### Finding the share of Sn replaced by Sb that gives Ca2Sn3Pb3 (P-4m2) the wanted formation energy

At which share of Sn replaced by Sb does Ca2Sn3Pb3 (P-4m2) have a formation energy of -0.3679 eV/atom? We accept a deviation of 0.0002 eV/atom. The calculations use PBE in Quantum ESPRESSO. The available settings are 0, 33.3, 66.7 and 100 %. No other values can be used.

The search starts at 100 %, with a result of -0.3684 eV/atom. The first run used the setting at one end of the range, and its value is too low. Only settings on one side are left. The next run uses 33.3 %. It gives -0.3594 eV/atom. Between 33.3 % and 100 % the target must be crossed. So the next run is at 66.7 %. This gives -0.3679 eV/atom. This is within the tolerance, so the search ends.